We have 12 crystals that contain gallium and want one whose formation energy is -1.05 eV/atom, give or take 0.04 eV/atom. The formation energy is calculated with VASP 6.6.1 at the LDA level, one crystal at a time.

For every candidate we already know the mean atomic mass, as shown in the following table.

```
candidate	structure	mean atomic mass (u)
LiGaNi	P-62m	45.1
Ga2Te3	Cc	104.4
Sc2Ga2InN5	R-3m	41.4
ScGaIn2N4	R-3m	50.0
AlGaO3	R32	28.9
TaGaCd2As4	Pmm2	96.9
LiGaInPt	F-43m	96.6
RbGaCuN2	P-4m2	49.4
Ga6Sb5As	P3m1	91.8
GaIn3Se4	I-42m	91.3
GaInSb2	R3m	107.0
Ga3InSb4	R3m	101.4
```

We can use earlier results for crystals that contain gallium here: those with a higher mean atomic mass mostly have a higher formation energy, so this guides the choice.

The first candidate is Ga6Sb5As. Its formation energy comes out as -0.14 eV/atom. Since the value is too high, we look for a lower mean atomic mass. ScGaIn2N4 has 50.0 u, and its result is -0.64 eV/atom. The result is above the target, so the next candidate should have a lower mean atomic mass. We choose Sc2Ga2InN5, with 41.4 u, and get -1.05 eV/atom. This lies within the tolerance, so we have found our crystal after three runs.